### Matching a set elastic constant C44 among crystals of two elements

Target: an elastic constant C44 of 452.30 GPa, within 2.00 GPa, among 9 crystals of two elements. Candidates are run one by one with PET-MAD-S 1.6 in UPET.

Known volume per atom of the candidates, from earlier calculations, is listed below.

| candidate | structure | volume per atom (Å³) |
|---|---|---|
| LiMg | CsCl type | 20.2 |
| CuIr | WC type | 13.2 |
| Si9Sn | R3m | 21.5 |
| BN | zinc blende | 5.9 |
| Cu3Pt2 | R-3m | 13.3 |
| AgSe | zinc blende | 25.7 |
| TiMo2 | I4/mmm | 16.0 |
| Li3Hg | Fm-3m | 17.1 |
| Si3P4 | P31c | 20.7 |

Among crystals of two elements, a larger volume per atom has mostly gone with a lower elastic constant C44 in earlier results, and the choice follows this.

1. The search starts with Si9Sn, which gives 43.13 GPa.
2. The result falls short, so the search moves to a smaller volume per atom: BN (5.9 Å³) yields 451.47 GPa.

That matches the target of 452.30 GPa, so this is the crystal sought. The search ends after two runs.